Among 11 crystals of space group I-4m2, a crystal is sought whose degree of spin polarisation near the Fermi level is 73 % ± 2 %. Candidates are calculated one by one with PBEsol in GPAW 26.7.0. All calculations use structures previously relaxed with PBE. The following table gives the known mean atomic mass of all candidates.

<table>
<tr><th>candidate</th><th>mean atomic mass (u)</th></tr>
<tr><td>MnFePt2</td><td>125.24</td></tr>
<tr><td>Li2MnFeO4</td><td>23.58</td></tr>
<tr><td>FeCoPt2</td><td>126.23</td></tr>
<tr><td>TiNbO4</td><td>34.13</td></tr>
<tr><td>FeCoNi2</td><td>58.04</td></tr>
<tr><td>Li2CrFeO4</td><td>23.21</td></tr>
<tr><td>Li2FeNiO4</td><td>24.05</td></tr>
<tr><td>ZrTiCoSi2</td><td>50.84</td></tr>
<tr><td>LaMnCoGe2</td><td>79.61</td></tr>
<tr><td>CeCuAgGe2</td><td>91.36</td></tr>
<tr><td>FeCoPd2</td><td>81.90</td></tr>
</table>

Rule from earlier results, limited to crystals of space group I-4m2: a higher mean atomic mass mostly goes with a higher degree of spin polarisation near the Fermi level. This rule guides the choice. Li2FeNiO4 is calculated first. Its degree of spin polarisation near the Fermi level is 37 %. The value is below the target, which calls for a higher mean atomic mass. CeCuAgGe2, at 91.36 u, gives 78 %. A straight line through the last two results puts the target at a mean atomic mass of about 83.15 u. Of the crystals left, FeCoPd2 comes nearest, with 81.90 u, and gives 72 %. This is the crystal sought. The search is complete after three runs.